## Candidates among crystals that contain zirconium with a prescribed transverse speed of sound

We sought, among 9 crystals that contain zirconium, one with a transverse speed of sound of 1.95 km/s, within 0.07 km/s. The transverse speed of sound was calculated for one candidate at a time, using RPBE in SIESTA. Earlier calculations provide the mean nearest-neighbour distance for every candidate, as given below.

| candidate | structure | mean nearest-neighbour distance (Å) |
|---|---|---|
| ZrTa | Cmmm | 2.9679 |
| ZrSnO3 | cubic perovskite | 2.2741 |
| ZrGeO3 | cubic perovskite | 2.2516 |
| ZrC | zinc blende | 2.2160 |
| SrZrO3 | cubic perovskite | 2.2787 |
| ZrO2 | I4_1/amd | 2.0981 |
| ZrW2Mo | P2/m | 2.7817 |
| ZrW | Cmmm | 2.9011 |
| Zr4Co4Sb3As | P-43m | 2.6259 |

Earlier results for crystals that contain zirconium show that those with a larger mean nearest-neighbour distance mostly have a lower transverse speed of sound, and this trend guided the choice of candidates. Starting with ZrGeO3, we obtain a transverse speed of sound of 3.79 km/s. With the value above the target, we turned to ZrTa, whose mean nearest-neighbour distance is larger at 2.9679 Å, giving 1.72 km/s. From the last two results, a straight line meets the target at a mean nearest-neighbour distance of roughly 2.8883 Å. Among those left, ZrW is nearest with 2.9011 Å, and its result is 2.00 km/s. With this result within the tolerance, the crystal meets the target of 1.95 km/s, and no further candidates were examined.